**Finding the share of Zr replaced by V that gives ZrWSi (P-62m) a target density**

Here I determine, with PET-OMat-S calculations in UPET, the share of Zr replaced by V at which ZrWSi (P-62m) has a density of 9.97 g/cm³ within 0.02 g/cm³. The available settings are 0, 33.3, 66.7 and 100 %, and I have no runs between them.

I start at 66.7 %, which gives 10.09 g/cm³. Too high so far. Since a single run does not fix the direction, I run at 100 % as well and get 10.22 g/cm³. The last two runs, joined by a straight line, point to about 36 %. I take 33.3 % as the nearest setting and obtain 9.98 g/cm³. That is close enough to the target of 9.97 g/cm³, and the search ends here.